Target: a Poisson's ratio of 0.3147, within 0.0020, for ScNi (CsCl type). Setting varied: share of Ni replaced by Pt. Method: PET-OMAD-S in UPET 0.3.1. Calculations are available only at 0, 33.3, 66.7 and 100 %.

At 66.7 %, the first run yields 0.3457. Above the target, and with one run the way to go is unclear. The run at 33.3 % gives 0.3272.

A straight line through the last two runs reaches the target at about 11 %. The nearest available setting, 0 %, gives 0.3151. That result meets the target of 0.3147 within the tolerance. The search stops after three runs.

The complete list of runs, in the sequence they were carried out, is given here.

\begin{tabular}{lr}
\hline
share replaced (\%) & Poisson's ratio \\
\hline
66.7 & 0.3457 \\
33.3 & 0.3272 \\
0 & 0.3151 \\
\hline
\end{tabular}